Strain along [001] under uniaxial stress as a handle on the uniaxial stress of GaBi (zinc blende)

At which strain along [001] under uniaxial stress does the uniaxial stress of GaBi (zinc blende) reach 0.316 GPa, to within 0.060 GPa? We answer this with PBEsol calculations in the unnamed code. Keep in mind that runs can be done only at -1.6, -0.8, +0.8 and +1.6 %.

The first run, at -1.6 %, gives -0.568 GPa.

So far the result is too low, and more stretching needs more tensile stress. That points to +0.8 % as the next setting. It gives 0.291 GPa.

This meets the target of 0.316 GPa within the tolerance, so no further runs are needed. In total the search took two runs.